Using PBEsol in VASP 6.6.1, we searched for the share of Ni replaced by Pd at which the volume per atom of Ni2SiGe (Pmc2_1) came to 14.5 Å³, within 0.1 Å³. We were able to run the calculations at 0, 25, 50, 75 and 100 % and at no other settings.

I started at 50 %, which gave 13.9 Å³. The value was below the target. Since one run could not show the direction, a second run was made at 75 %, which gave 14.6 Å³.

This result was close enough to the target of 14.5 Å³, and the search was stopped after two runs. By interpolating between the runs, I estimated that exactly 14.5 Å³ would be reached at about 71.4 %.